A search among crystals that contain oxygen for a prescribed density

Calculations with optB88-vdW, performed in CP2K for one candidate at a time, are used to find which of 13 crystals that contain oxygen has a density of 11.389 g/cm³ to within 0.200 g/cm³.

The mean atomic mass of each candidate is already known and is listed below.

| candidate | structure | mean atomic mass (u) |
|---|---|---|
| ZnCuSn2O4 | P4mm | 53.8 |
| BaSrTi2O6 | P4mm | 41.7 |
| ZnHgSn2O4 | P4mm | 70.9 |
| GaInO3 | R3 | 46.5 |
| MoO3 | Cmcm | 36.0 |
| InCuO2 | R-3m | 52.6 |
| CoAgO2 | R-3m | 49.7 |
| CoPtO2 | R-3m | 71.5 |
| NaLaZr2O6 | P4/mmm | 44.0 |
| WO3 | Cmcm | 58.0 |
| ZrHf3O8 | Cmmm | 62.9 |
| BaSr3O4 | Pm-3m | 58.0 |
| HfO2 | Pbcn | 70.2 |

Among crystals that contain oxygen, a higher mean atomic mass has in earlier results mostly gone with a higher density, and the selection is guided accordingly.

1. For MoO3, the first candidate, the density comes out as 4.672 g/cm³.
2. This is too low, so a crystal with a higher mean atomic mass is taken next. The choice is CoPtO2, with a mean atomic mass of 71.5 u, and it gives 11.250 g/cm³.

This result matches the target within the tolerance, so the crystal is the one being looked for. The search required two runs.